# A screen of crystals that contain lithium by minimum direct gap

Using PBE in Quantum ESPRESSO 7.5, we calculate the minimum direct gap of 11 crystals that contain lithium one by one until one reaches 3.271 eV, within 0.200 eV.

Each candidate's mean atomic mass is known from the start and appears in the following table.

```
candidate,structure,mean atomic mass (u)
CaLi3MnN3,R-3,19.7
SrLiLaTi3O9,P3m1,34.7
Li4AgCl5,R-3m,31.3
LiCu2SbI6,P4/m,101.7
Na2LiScCl6,Fm-3m,31.1
LiPbBO4,I-4,41.3
SrLi8MgB4O12,P2/m,15.5
Li2HfF6,P-31m,34.0
Li2HfWSe6,R3,85.0
LiNbS3,R3c,39.2
LiTaO3,Amm2,47.2
```

Earlier data on crystals that contain lithium show a tendency that helps here. Those with a higher mean atomic mass mostly have a smaller minimum direct gap, and the next candidate is chosen accordingly. The first calculation, for Na2LiScCl6, gives a minimum direct gap of 3.753 eV. The value is too high. A higher mean atomic mass should help, so LiNbS3 (39.2 u) is next. Its result is 0.992 eV. The last two points, on a straight line, reach the target at a mean atomic mass near 32.5 u. The nearest candidate still untried is Li4AgCl5 (31.3 u), which gives 3.349 eV. This is close enough to 3.271 eV, so this crystal is the answer to the search.